## Finding a crystal with a target effective electron mass among crystals of space group Pmm2

Here we search among 8 crystals of space group Pmm2 for a crystal with an effective electron mass of 0.58 mₑ, give or take 0.02 mₑ. Each candidate is calculated separately with revPBE in SIESTA 5.4.2. It is important to know that the atomic positions and cell shapes came from an earlier relaxation with PBEsol.

The band gap of each candidate is already known from earlier calculations, and the table below lists it.

```
candidate     band gap (eV)
Sr2HfTiO6               2.4
Cs2Pb2I3Br3             1.5
Zr3HfO8                 4.1
Zr3SiO8                 2.7
Cs2Pb2Br3Cl3            1.9
ZrHf3S8                 0.7
ZrHf3O8                 4.4
Zr3GeO8                 2.2
```

We can let earlier results guide the search. Among crystals of space group Pmm2, those with a larger band gap have mostly also shown a larger effective electron mass.

We begin with Cs2Pb2Br3Cl3, whose effective electron mass comes out as 0.34 mₑ. To bring the value up toward the target, we pick a crystal with a larger band gap, namely Zr3SiO8 with 2.7 eV. It yields 0.57 mₑ. Since this result falls within the tolerance, we have found the crystal that matches 0.58 mₑ, after two runs.